Target: a density of 3.831 g/cm³ (within 0.600 g/cm³) among 13 crystals of space group Pm-3m. Candidates are calculated one at a time with revPBE using VASP.

Known values of mean atomic mass for all candidates:

| candidate | mean atomic mass (u) |
|---|---|
| C | 12 |
| Bi | 209 |
| Na | 23 |
| Sb | 122 |
| Ti3AlC | 37 |
| Si | 28 |
| W | 184 |
| Al | 27 |
| Ge | 73 |
| Ag | 108 |
| Pb | 207 |
| In | 115 |
| Os | 190 |

Among crystals of space group Pm-3m, a higher mean atomic mass has mostly gone with a higher density in earlier results. The choice of the next candidate relies on this, within crystals of space group Pm-3m only. A first calculation for Na yields 0.901 g/cm³. The result falls short of the target. Next is Ge, whose mean atomic mass is higher at 73 u, and it gives 5.927 g/cm³. Drawing a straight line through the last two results gives a mean atomic mass near 52 u. Ti3AlC, with 37 u, is the closest left and gives 4.092 g/cm³. The value lies within the tolerance, so this crystal is the answer to the search.